We wanted to find the biaxial strain in the (100) plane at which the strain normal to the plane of Co2AuSn (P4/mmm) came to 0.95 %, within 0.20 %, and answered this with PBEsol calculations in VASP. Only -2, -1, +1 and +2 % were open to calculation, so the answer had to be chosen from among these values.

At −2 %, the first calculation gave 1.85 %.

The result so far was too high. Since a crystal that is stretched in a plane usually gets thinner across it, the next run used +1 %, which gave −0.91 %.

According to a straight line through the two latest points, the target lay near −1.0 %. A run at −1 %, as close to this as possible, gave 0.92 %.

The value was within the tolerance of the target, which ended the search.